The task is to find the share of F replaced by H at which NaF (rock salt) has a Young's modulus of 67 GPa, to within 2 GPa. The calculations use PW91 in GPAW 26.7.0. Only the following settings are available for runs: 0, 25, 50, 75 and 100 %.

The first run, at 100 %, gives 45 GPa. An initial calculation at the limit of the range gave a value below the target. Only settings in one direction are therefore left, and 50 % follows with 59 GPa.

A straight line through the last two runs reaches the target at about 21 %. The nearest available setting is 25 %, which gives 67 GPa. That is within the tolerance, and the search is complete.